Using PBEsol in Quantum ESPRESSO 7.5, I vary the pressure until the lattice parameter a of Zn5Se2S3 (R3m) is 3.8411 Å to within 0.0020 Å. Runs are possible at 0, 1, 2 and 3 GPa and at no other setting.

Run 1 at 0 GPa: 3.8593 Å.

So far the result is too high. I know that pressure usually shortens the lattice parameters, so the next setting to try was 1 GPa. It gave 3.8420 Å. That matches 3.8411 Å within tolerance. Done.